The aim of this search is to find the strain along [010] under uniaxial stress at which the minimum direct gap of FePI (Pmn2_1) reaches 0.92 eV, within 0.01 eV. The question is answered with PBEsol+U calculations in VASP 6.6.1. For this question, the available settings are -2, -1, 0, +1 and +2 %. Runs at any setting in between cannot be made.

The first calculation, at +1 %, gives 0.96 eV.

The result so far is too high, but with only one point the direction of change is not yet known. A second run at 0 % gives 0.99 eV.

The last two runs define a straight line that crosses the target at about +2.3 %. Of the available settings, +2 % is closest, and it yields 0.92 eV.

This result lies close enough to the target, so no further runs are needed.